Setting the band gap of Sr2MgWO6 (Fm-3m) by adjusting the biaxial strain in the (001) plane

Aim: find the biaxial strain in the (001) plane at which Sr2MgWO6 (Fm-3m) has a band gap of 2.726 eV, within 0.010 eV, using PBEsol in Quantum ESPRESSO. We can run at 0, +1.2, +2.4 and +3.6 % only.

A first run at 0 % yields 2.867 eV.

Because the first run already sits at the end of the available range and its result is too high, the search continues on the one remaining side with +1.2 %, which yields 2.791 eV.

From the last two runs, a straight line points to about +2.2 %. Running at the nearest setting, +2.4 %, gives 2.726 eV.

That meets the target: at +2.4 %, the result is 2.726 eV, after three runs.